Using MACE-MPA-0 in MACE 0.3.16, we calculated the maximum zone-centre phonon frequency without LO shift of one candidate at a time, looking among 10 crystals of space group I4/mmm for a value of 513 cm⁻¹ within 10 cm⁻¹.

From earlier calculations, the volume per atom was available for all candidates, as shown here.

| candidate | volume per atom (Å³) |
|---|---|
| Zr3HfN4 | 12.1 |
| Ce2CuO4 | 13.4 |
| Hf2MoSi6 | 14.9 |
| W2MoN3 | 10.4 |
| CaS2 | 25.2 |
| Nb2WMo2 | 16.7 |
| HfV2Co2 | 14.4 |
| LiReBiSb | 22.3 |
| SrMnSn2 | 28.6 |
| InCd2PO2 | 17.8 |

Among crystals of space group I4/mmm, earlier results showed that the maximum zone-centre phonon frequency without LO shift was mostly lower where the volume per atom was larger. The search followed this trend.

We began with Nb2WMo2 and obtained 264 cm⁻¹. The last value fell short of the target, so W2MoN3, with its smaller volume per atom of 10.4 Å³, was calculated next, giving 510 cm⁻¹. The result was within the tolerance of the target, which identified this crystal as the one sought.